Which of 9 films that contain aluminium has an electron affinity of 0.94 eV, within 0.07 eV? We calculate the electron affinity with PBE0@PBE in GPAW, one candidate at a time. For the geometry, we used structures that had already been relaxed with PBEsol.

The table below lists the band gap for each candidate, taken from earlier calculations.

```
candidate,crystal structure,film,band gap (eV)
YAlN2(11-20),P3m1,8.6 Å,3.541
Li4TaAlO6(010),Amm2,15.5 Å,5.881
Al2O3(001),C2/m,21.9 Å,5.368
GaAlN2(010),Pmc2_1,5.4 Å,4.283
Al3In2B5N10(11-20),–,"7 Å, In at the surface",2.474
Li3Al2GaO6(100),C2/m,4.3 Å,4.665
AlSb(10-10),wurtzite,7.5 Å,2.353
Al2InAsP2(11-20),P3m1,4.0 Å,3.411
AlBAs2(11-20),R3m,5.5 Å,1.598
```

We pick candidates with one trend in mind. In earlier results for films that contain aluminium, a larger band gap mostly came with a smaller electron affinity. We start with Al2O3(001). Its electron affinity is 2.97 eV. We need a lower result, which points to a larger band gap. Li4TaAlO6(010), with 5.881 eV, gives 0.89 eV. This is within the tolerance, so this crystal is the one we were looking for.